Using PW91 in GPAW 26.7.0, we go through 8 crystals of the Cu3Au type one by one, looking for a longitudinal speed of sound of 5.96 km/s within 0.10 km/s. The table below lists the volume per atom for each candidate, taken from earlier calculations.

```
candidate,volume per atom (Å³)
ScAl3,17.33
NiMo3,14.49
YPt3,17.52
Al3Rh,14.63
LiAl3,16.44
YPb3,29.11
PtMo3,15.59
LuAl3,18.43
```

For crystals of the Cu3Au type, earlier calculations suggest that the volume per atom and the longitudinal speed of sound tend to move in opposite directions: a larger volume per atom mostly means a lower longitudinal speed of sound. That guides which candidate to try.

1. Our first calculation is for YPt3 and gives 4.07 km/s.
2. That is too low, so a crystal with a smaller volume per atom is next: NiMo3, whose volume per atom is 14.49 Å³. It gives 5.89 km/s.

This crystal meets the requirement, which finishes the search after two runs.